The aim is to identify, among 16 crystals of space group Cmmm, a crystal whose maximum atomic spin moment is 0.728 μB within 0.100 μB. Candidates are calculated sequentially with LDA, using Quantum ESPRESSO 7.5. Before these calculations, all structures were relaxed with PBEsol.

Earlier calculations give the following values of density of states near the Fermi level for the candidates.

| candidate | DOS within 0.2 eV of the Fermi level (states/eV per atom) |
|---|---|
| Fe2PdPt | 0.7 |
| Mn2Co2N | 0.8 |
| VFeO4 | 0.7 |
| NbVSe4 | 0.8 |
| Co2NiPt | 1.1 |
| MnFe2Ni2Pt3 | 1.0 |
| ZnCuF4 | 0.4 |
| MnNi2Pt3Ru2 | 1.5 |
| MnCr2Ni2Pt3 | 1.6 |
| NbVO4 | 0.6 |
| NbRuO4 | 0.7 |
| Fe4Co5Pd | 1.4 |
| Mn2Zn2N | 0.9 |
| MnNi2Pd2Pt3 | 1.4 |
| FeCo | 1.0 |
| Co2NiPd | 1.2 |

Within crystals of space group Cmmm, earlier results associate a higher density of states near the Fermi level mostly with a larger maximum atomic spin moment, which guides the choice.

For the first candidate, Fe2PdPt, the maximum atomic spin moment comes out as 2.863 μB. Since the value exceeds the target, the search moves to a lower density of states near the Fermi level and takes ZnCuF4 (0.4 states/eV per atom). Its result is 0.725 μB. This meets the target within the tolerance, and the crystal sought is thus identified.